This search concerned the biaxial strain in the (100) plane needed for SnS (Pnma) to reach a density of 4.74 g/cm³, within 0.02 g/cm³. The density was calculated with rVV10, using Quantum ESPRESSO 7.5. Only the settings -2.4, -1.2, 0, +1.2 and +2.4 % were available for the runs.

Starting at 0 %, the first result was 4.88 g/cm³. The result up to this point had been too high. As stretching a crystal usually lowers its density, +1.2 % lay on the side that should correct this, and it gave 4.80 g/cm³.

A linear estimate from the last two runs put the target at about +2.1 %, so the next run was made at the nearest available setting, +2.4 %. It gave 4.73 g/cm³. This met the target within the tolerance, which concluded the search.

Each run described above appears in the table below, ordered by when it was made.

| strain (%) | density (g/cm³) |
|---|---|
| 0 | 4.88 |
| 1.2 | 4.80 |
| 2.4 | 4.73 |